# Candidates with a given Young's modulus from crystals of space group P2/m

This section looks for a crystal among 8 crystals of space group P2/m whose Young's modulus is 39.20 GPa, within 2.00 GPa. Candidates are calculated one after another with PET-MAD-S 1.6+D3(BJ) in UPET 0.3.1.

From earlier calculations, the candidates have the following values of the mean nearest-neighbour distance.

| candidate | mean nearest-neighbour distance (Å) |
|---|---|
| CaCdI4 | 3.03 |
| Ga2Te2ICl | 2.45 |
| SbAsTeSe2 | 2.76 |
| ZrPtSn2Se8 | 2.61 |
| YSc5N6 | 2.24 |
| TiPtS4 | 2.40 |
| ScAg2AsS4 | 2.63 |
| BiSbTeSeS | 2.81 |

Within crystals of space group P2/m, earlier results point to a lower Young's modulus for those with a larger mean nearest-neighbour distance, in most cases. This serves as a guide in the search.

A first calculation for ScAg2AsS4 yields a Young's modulus of 61.44 GPa. Too high. The search turns to SbAsTeSe2, whose mean nearest-neighbour distance of 2.76 Å is larger, and finds 50.96 GPa. With the result too high, BiSbTeSeS follows, having a larger mean nearest-neighbour distance of 2.81 Å. It gives 46.31 GPa. Since the value is above the target, a candidate with a larger mean nearest-neighbour distance is chosen: CaCdI4, at 3.03 Å. Its result is 21.13 GPa. Search result: no match. Based on the results so far and the rule that guided the search, the wanted crystal should have a mean nearest-neighbour distance between 2.81 Å and 3.03 Å, but none of the untried candidates falls in that range. The closest value came from BiSbTeSeS, at 46.31 GPa.